Among 13 crystals that contain selenium, one with a band gap of 0.80 eV, within 0.06 eV, is wanted. Calculations with rSCAN in GPAW treat one candidate at a time. A separate relaxation with PBEsol supplied the crystal structures. The table below lists the mean atomic masses of the candidates, which are already known.

| candidate | structure | mean atomic mass (u) |
|---|---|---|
| In4TeSeS2 | Pm | 91.2 |
| Cd2HgSeS2 | Imm2 | 94.8 |
| RuSe2 | Pnnm | 86.3 |
| ZnHgTeSe | P3m1 | 118.1 |
| FeSeS | P2/m | 55.6 |
| MgZnCd2Se4 | P3m1 | 78.8 |
| TlCuSe2 | I-42d | 106.5 |
| ZnCd2SeS2 | Imm2 | 72.2 |
| Sn4SeS7 | R3m | 64.9 |
| Ga4TeSeS2 | Pm | 68.7 |
| Zn3Se2S | Cmc2_1 | 64.4 |
| MgHg2SeS2 | I-4m2 | 94.8 |
| CoSe | NiAs type | 69.0 |

Among crystals that contain selenium, a higher mean atomic mass has in earlier results mostly gone together with a smaller band gap. The search draws on this tendency.

The first candidate is ZnHgTeSe. Its band gap comes out as 0.27 eV.

The next candidate, TlCuSe2, has a lower mean atomic mass of 106.5 u, since the last result was too low. It gives 0.00 eV.

Contrary to the rule of thumb, TlCuSe2 takes the result further from the target. Other factors besides the mean atomic mass must play a part. We go on. Since the value is too low, the next candidate should have a lower mean atomic mass. For RuSe2 (86.3 u), the result is 0.77 eV.

This meets the target of 0.80 eV within the tolerance. The crystal sought has been found after three runs.